To find out which biaxial strain in the (001) plane gives Si7C (P-43m) a density of states near the Fermi level of 0.066 states/eV per atom, within 0.003 states/eV per atom, we carry out a series of PBEsol calculations in ABINIT. Calculations are available only at the following settings: -4.5, -3, -1.5 and 0 %.

A first calculation at -3 % yields 0.108 states/eV per atom. This is too high, and from one run alone we cannot tell which way to go. A second run at -4.5 % gives 0.173 states/eV per atom. Following a straight line through the previous two results leads to about -2.0 %, so the next run is at -1.5 %. It gives 0.073 states/eV per atom. We are closer but not there yet, so the next run goes further, to 0 %. It yields 0.065 states/eV per atom. The result at 0 %, 0.065 states/eV per atom, is close enough to 0.066 states/eV per atom, so we stop here after four runs. Interpolated between the runs, the setting for exactly 0.066 states/eV per atom is about -0.19 %.